A crystal with the wanted substitution energy among sulfur-doped crystals that contain fluorine

Among 9 sulfur-doped crystals that contain fluorine, I'm looking for one whose substitution energy comes to 5.8 eV, within 0.2 eV. Method: PBEsol in Quantum ESPRESSO, one candidate per run.

The table lists the distance to the site's neighbours of each candidate, known from previous calculations.

\begin{tabular}{lrrr}
\hline
candidate & crystal structure & defect & mean distance to neighbours (Å) \\
\hline
PbBrF & P4/nmm & S-doped, cell of 24 atoms & 3.3440 \\
LiF & wurtzite & S-doped, cell of 36 atoms & 2.3362 \\
Ba2HF3 & R3m & S-doped, cell of 24 atoms & 2.8717 \\
CaF2 & fluorite & S-doped, cell of 24 atoms & 2.5656 \\
Cs2IF & P4/mbm & S-doped, cell of 32 atoms & 3.9781 \\
LiHF2 & R-3m & S-doped, cell of 32 atoms & 1.4753 \\
SrSnF4 & R-3m & S-doped, cell of 24 atoms & 2.6810 \\
Al2GaF9 & Cmmm & S-doped, cell of 24 atoms & 2.2074 \\
SrF2 & fluorite & S-doped, cell of 24 atoms & 2.7027 \\
\hline
\end{tabular}

Among sulfur-doped crystals that contain fluorine, a larger distance to the site's neighbours has mostly gone with a lower substitution energy in earlier results, so the search uses that as a guide.

First candidate: S-doped PbBrF. Its substitution energy comes out at 2.5 eV. Too low. Going to a smaller distance to the site's neighbours, I picked S-doped Al2GaF9 (2.2074 Å), which gives 6.9 eV. A straight line through the last two results puts the target at a distance to the site's neighbours of about 2.4916 Å. Among the remaining candidates, S-doped CaF2 comes nearest, at 2.5656 Å. It gives 7.5 eV. With S-doped CaF2, the result moved off target despite its distance to the site's neighbours. The search goes on. Since the result was too high, the search moved to S-doped Ba2HF3, a crystal with a larger distance to the site's neighbours of 2.8717 Å. Its value was 5.8 eV. This result fits, so this crystal is the answer and the search ends.